## Setting the volume per atom of TiNi4As2 (P4_2/mnm) by variation of strain along [110] under uniaxial stress

Calculations (PBE, CP2K 2026.2) are used to find at which strain along [110] under uniaxial stress the volume per atom of TiNi4As2 (P4_2/mnm) equals 13.20 Å³, to within 0.01 Å³. Only the settings -1.5, 0, +1.5 and +3 % are available for calculation.

Starting at +3 %, a value of 13.24 Å³ is found.

Result so far: too high. It is known that stretching a crystal usually gives it more volume. Accordingly, +1.5 % was run next and gave 13.17 Å³.

No setting meets the tolerance. The target of 13.20 Å³ lies between the results for +1.5 % and +3 %, which are neighbouring settings, but neither result is close enough. The closest is +1.5 %, with 13.17 Å³. A straight line between the two results reaches the target at about +2.1 %.